**A mean nearest-neighbour distance to order: picking from crystals of space group P4/mmm that contain copper**

To find which of 9 crystals of space group P4/mmm that contain copper reaches a mean nearest-neighbour distance of 2.87 Å, to within 0.02 Å, the candidates go through PBEsol calculations in VASP one at a time.

What is known in advance is the mean atomic mass of each candidate, given in the following table.

```
candidate  mean atomic mass (u)
Y2InCu                       89
TiNbAl5Cu                    42
GaCu2Ag                      76
Co3Cu                        60
RbCu4Te3                     90
KCu4O3                       43
InCuPt2                     142
Ga2InCu                      79
Ti4Cu3Ir                     72
```

Among crystals of space group P4/mmm that contain copper, a higher mean atomic mass has mostly gone with a larger mean nearest-neighbour distance in earlier results, and the search uses this to pick candidates.

1. First up is Y2InCu, which gives 3.12 Å.
2. That is too high, so the next candidate should have a lower mean atomic mass: Co3Cu, at 60 u. It gives 2.44 Å.
3. A straight-line estimate from the last two runs calls for a mean atomic mass of around 78 u. Next comes Ga2InCu, the nearest remaining candidate at 79 u, which gives 2.87 Å.

That matches the target of 2.87 Å within the tolerance, so the search ends with this crystal.